Calculations with r2SCAN in VASP are used to find the share of Ga replaced by Al at which the volume per atom of GaAs (zinc blende) comes to 22.841 Å³, within 0.007 Å³. Runs are possible at 0, 25, 50, 75 and 100 %, and not at any setting in between.

A first run is made at 100 %. It gives 22.866 Å³. The search began at the edge of the available settings, where the result came out too high. This leaves one direction open, and the run with 50 % gives 22.810 Å³. The last two results, joined by a straight line, reach the target at about 78 %. A run at 75 %, the nearest setting, gives 22.841 Å³. This meets the target of 22.841 Å³ within the tolerance, and no further runs are needed.

The runs described so far are gathered below, listed in the order in which they were performed.

| share replaced (%) | volume per atom (Å³) |
|---|---|
| 100 | 22.866 |
| 50 | 22.810 |
| 75 | 22.841 |